The task: find, among 12 crystals that contain tungsten, a crystal whose density is 6.548 g/cm³, within 0.300 g/cm³. Each candidate gets its own PBEsol calculation in VASP 6.6.1. The mean atomic mass is known for all candidates. The table collects it.

```
candidate  structure  mean atomic mass (u)
CdCu2WO4        I4mm                  60.9
TaWSi4          Cmmm                  79.5
LuWO4           Cmmm                  70.5
RuWMoO8           Cm                  46.3
Co2W        P6_3/mmc                 100.6
NbW4            R-3m                 165.7
WSe3O12          R-3                  38.3
Zr3NbW2N6         Cm                  68.2
WMo3N4          P2/m                  66.0
ScHfVW2Mo         Cm                 123.0
WSi3O8          Cmmm                  33.0
WMo4            Fmmm                 113.5
```

The choice follows a trend seen in earlier results for crystals that contain tungsten. Those with a higher mean atomic mass mostly have a higher density.

We start with Co2W, whose density comes out at 14.421 g/cm³. We need a lower value, so we choose WSi3O8, with a lower mean atomic mass of 33.0 u. Its result is 6.268 g/cm³. The result lies within the tolerance of the target, which makes this the crystal we seek.